My question here is simple: what share of B replaced by Al brings the band gap of BN (single layer) to 4.16 eV, give or take 0.08 eV? To find out, I ran PBEsol calculations in GPAW. The settings available to me were limited to 0, 25, 50, 75 and 100 %.

The first calculation, at 75 %, comes out at 2.98 eV. Too low, but a single run does not show which way the value moves. A second run at 25 % gives 4.19 eV. This falls within the tolerance, and I stopped there.